# Dependence of the work function of WS2 (single layer) on biaxial strain in its plane

The biaxial strain in its plane at which WS2 (single layer) has a work function of 5.692 eV (tolerance 0.005 eV) is determined from a series of PBEsol calculations with GPAW. Calculations are available only at 0, +1, +2 and +3 %.

The first run, at 0 %, gives 5.608 eV. Run 1 was placed at a boundary setting and returned a value below the target. All remaining candidates lie on one side of it. The next run, at +2 %, returned 5.689 eV. This meets the target within the tolerance. No further runs were made.